To find the biaxial strain in the (001) plane at which CaCO3 (Pnma) attains a volume per atom of 12.78 Å³, within 0.01 Å³, we performed a series of PET-OMat-S calculations with UPET. Since runs are possible only at -1.6, -0.8, 0, +0.8 and +1.6 %, the answer is restricted to these values.

We began at 0 %, where the calculation yields 12.91 Å³. It is known that stretching a crystal usually gives it more volume. As the current result was too high, this pointed to -1.6 % as the next setting, and the run there gave 12.78 Å³. The result is thus within the tolerance, and the search concluded after two runs in total.